Which of 10 crystals of space group P3m1 that contain phosphorus has an elastic constant C11 of 97.0 GPa, within 3.0 GPa? The elastic constant C11 is calculated with PET-OMAD-S in UPET 0.3.1, one candidate at a time. Values of mean nearest-neighbour distance from earlier calculations are available for all candidates and are shown in the following table.

| candidate | mean nearest-neighbour distance (Å) |
|---|---|
| Al2Ga4Sb3P3 | 2.453 |
| In3SbAsP | 2.625 |
| Ga2In4Sb5P | 2.663 |
| In4B2Sb3P3 | 2.384 |
| Ga2AsP | 2.382 |
| AlBSbP | 2.149 |
| Mg2HgAsP | 2.666 |
| In6AsPN4 | 2.245 |
| Ga3InAsP3 | 2.395 |
| Al3GaPN3 | 1.963 |

For crystals of space group P3m1 that contain phosphorus, earlier results indicate that the elastic constant C11 is mostly lower where the mean nearest-neighbour distance is larger. The choice of candidates follows this trend.

The first candidate is In4B2Sb3P3, with an elastic constant C11 of 101.5 GPa.

The result exceeds the target. Moving to a larger mean nearest-neighbour distance, we take Ga3InAsP3 (2.395 Å), which gives 121.6 GPa.

Contrary to the rule of thumb, Ga3InAsP3 lies further from the target than the previous candidate. The mean nearest-neighbour distance evidently does not decide the outcome alone, and the search goes on. Since the value is above the target, the next candidate has a larger mean nearest-neighbour distance: Al2Ga4Sb3P3 at 2.453 Å, giving 97.1 GPa.

The search therefore ends: this is the crystal sought.